The target is a transverse speed of sound of 3.247 km/s, within 0.100 km/s, among 15 crystals that contain lithium. Each candidate is calculated in turn with PET-OMat-S, using UPET. Each candidate's mean nearest-neighbour distance, taken from earlier calculations, is shown in the following table.

```
candidate,mean nearest-neighbour distance (Å)
Li2S (Pnma),2.428
Li8NbO6 (R-3),1.940
Li8Te3S (Pm-3m),2.642
Li2Pd7Pt7 (Cm),2.753
Li2NbVO6 (R3),1.872
Rb2Li2SeS (P2_1/m),2.823
Li4Cr3NiO8 (R-3m),2.046
Na3LiGe8N12 (Cm),1.917
LiGaS2 (R-3m),2.524
LiCuHgI4 (P222),2.690
LiAg3Cl4 (P-43m),2.485
LiTiFePt (F-43m),2.586
NaLiGa8 (C2/m),2.689
Li3CoF6 (R-3),1.888
NaLi2LaP2 (P-3m1),2.690
```

Earlier results for crystals that contain lithium show that those with a larger mean nearest-neighbour distance mostly have a lower transverse speed of sound. This guides the choice among the candidates. NaLiGa8 comes first. Its transverse speed of sound is 1.680 km/s. Since the result falls short of the target, Li4Cr3NiO8 follows, its mean nearest-neighbour distance being smaller at 2.046 Å. The result is 3.682 km/s. Too high a value calls for a larger mean nearest-neighbour distance. The candidate Li2S, with 2.428 Å, is calculated next and gives 3.229 km/s. The search ends here, since this crystal meets the target of 3.247 km/s.